### Search over pressure for a chosen density of Li4AgBr5 (I4/mmm)

The question was at which pressure the density of Li4AgBr5 (I4/mmm) would be 4.07 g/cm³, with a tolerance of 0.01 g/cm³. It was answered by runs with PBE in ABINIT 10.8.3. The available settings were limited to 0, 0.5, 1 and 2 GPa, and no runs were made at other values.

A first calculation at 1 GPa yielded 4.14 g/cm³. 0 GPa was tried next and gave 4.00 g/cm³. It had been chosen because the value was too high and because pressure raises the density. The straight line through the two most recent results crossed the target near 0.50 GPa. At 0.5 GPa, the nearest available setting, the result was 4.07 g/cm³. With this value inside the tolerance, the search was complete after three runs.